**Dependence of the shortest interatomic distance of PbSe (rock salt) on biaxial strain in the plane normal to [001]**

A target shortest interatomic distance of 3.108 Å for PbSe (rock salt), within 0.001 Å, is approached by varying the biaxial strain in the plane normal to [001], with each run computed using PBE in the unnamed plane-wave code. No settings other than 0, +0.55, +0.74 and +1.26 % were available for the calculations.

The first run, at +0.55 %, gives 3.105 Å.

Being too low, this value is followed by a second run at 0 %, which is needed to determine the direction of change and gives 3.109 Å.

With this value, the target of 3.108 Å is reached within the tolerance after two runs, and the search was stopped.

Interpolation between the runs places a value of exactly 3.108 Å at about +0.137 %.